One candidate at a time, MACE-MPA-0 runs in MACE look for a crystal among 15 crystals of space group P4/mmm that contain oxygen with an elastic constant C44 of 85.2 GPa, within 4.0 GPa.

The table lists the formation energy of each candidate, as known from earlier calculations.

```
candidate   formation energy (eV/atom)
ScAl2BiO6                      -2.5718
LaAl2BiO6                      -2.8068
LuAl2BiO6                      -2.7233
ScPb2SbO6                      -1.9598
Ba2ZrTiO6                      -3.2890
Ba3Hf2SnO9                     -3.1303
LaTi2AgO6                      -2.8746
RbRu2BiO6                      -1.1764
BaSrPb2O6                      -1.7998
ScAlBi2O6                      -2.1605
Sr2ZrRuO6                      -2.6151
Cs2NbSbO6                      -1.8665
MgZn3O4                        -1.7840
InAuO                          -0.0301
RbLaRu2O6                      -1.8104
```

Earlier results for crystals of space group P4/mmm that contain oxygen show that a higher formation energy mostly goes with a lower elastic constant C44, which guides the choice.

The first candidate, LuAl2BiO6, gives 128.9 GPa.

The result is too high. Next comes BaSrPb2O6, whose formation energy is higher (-1.7998 eV/atom). It gives 38.5 GPa.

Linear estimate: a formation energy of about -2.2769 eV/atom. Nearest remaining candidate ScAlBi2O6 (-2.1605 eV/atom), result 84.1 GPa.

The result meets the target of 85.2 GPa, which ends the search with this crystal.